### The density of states near the Fermi level of films with (010) faces and a search for a target value

There are 10 films with (010) faces to choose from, and the one wanted has a density of states near the Fermi level of 0.483 states/eV per atom, to within 0.030 states/eV per atom. Its density of states near the Fermi level is found by calculations with PBE in VASP, done for one candidate after another.

For each candidate, the mean nearest-neighbour distance has been calculated before, and the values are given in the table below.

```
candidate,crystal structure,film,mean nearest-neighbour distance (Å)
Ni3Pd2PtSi3(010),Amm2,21.3 Å,2.364
Al3CoNi2(010),Cmmm,6.1 Å,2.457
NiPdTe4(010),C2/m,4.0 Å,2.500
NbMo(010),–,"9 Å, Mo at the surface",2.732
HfTiRe2(010),–,"9 Å, Hf at the surface",2.651
TaNbVC3(010),Imm2,4.4 Å,2.101
BaSr2LaMg4(010),–,"8 Å, La at the surface",3.346
VNi2(010),Immm,5.3 Å,2.491
AlNiCu(010),Imm2,8.3 Å,2.462
ZrHfTi2Si4(010),–,"10 Å, Zr at the surface",2.519
```

Among films with (010) faces, a larger mean nearest-neighbour distance has mostly been found together with a higher density of states near the Fermi level in earlier results, so this helped decide which candidate to try next. For the first candidate, ZrHfTi2Si4(010), the calculated density of states near the Fermi level is 0.643 states/eV per atom. The result lies above the target, so Ni3Pd2PtSi3(010) is tried next, as its mean nearest-neighbour distance is smaller (2.364 Å). It gives 0.292 states/eV per atom. A linear estimate points to a mean nearest-neighbour distance of about 2.448 Å. Among the remaining crystals, Al3CoNi2(010) is closest (2.457 Å). For it, 0.498 states/eV per atom is found. The result is within the tolerance, which means this crystal is the answer, found after three runs.